Which thickness of a film with (0001) faces gives SiO2 (P3_221) a mean nearest-neighbour distance of 1.592 Å, within 0.001 Å? Calculations with PET-OMat-S, carried out in UPET, settle this. The accessible settings are limited to 5.5, 7.4, 9.2 and 11 Å.

Starting at 5.5 Å, the calculation returns 1.582 Å.

The opening run, at an outermost setting, returned a value below the target. All remaining candidates lie on one side of it. The search continues with 7.4 Å, which gives 1.592 Å.

This result is within the tolerance. No further run is needed.